Among 12 crystals that contain selenium, a crystal with a density of 6.116 g/cm³ within 0.090 g/cm³ is sought. The candidates are calculated one after another with vdW-DF-C09 in SIESTA 5.4.2.

The table below lists the known mean atomic mass of each candidate.

\begin{tabular}{lrr}
\hline
candidate & structure & mean atomic mass (u) \\
\hline
Zn2SeS & Cm & 60.4 \\
Sb10Se3 & R-3m & 111.9 \\
LaCuSeO & P4/nmm & 74.4 \\
Zn3Te2Se & I-4m2 & 88.4 \\
Ge4Se3S & Pm & 69.9 \\
GaIn7TeSe7 & P3m1 & 97.1 \\
BiSbTe2Se & R3m & 133.0 \\
InSbTeSe2 & R3m & 104.4 \\
AlPSe4 & I-4 & 62.3 \\
SnSe2 & CdI2 type & 92.2 \\
WMoTe2Se2 & P-6m2 & 115.5 \\
InSb3Te5Se & Pm & 119.7 \\
\hline
\end{tabular}

For crystals that contain selenium, it is known from earlier results that the density is mostly higher where the mean atomic mass is higher. This relation served as a guide in the search.

Calculation of Sb10Se3 as the first candidate yields 6.308 g/cm³.

To lower the result, a crystal with a lower mean atomic mass is selected: InSbTeSe2 (104.4 u). Its calculation yields 6.176 g/cm³.

The target of 6.116 g/cm³ is reached within the tolerance, and the search was completed after two runs with this crystal.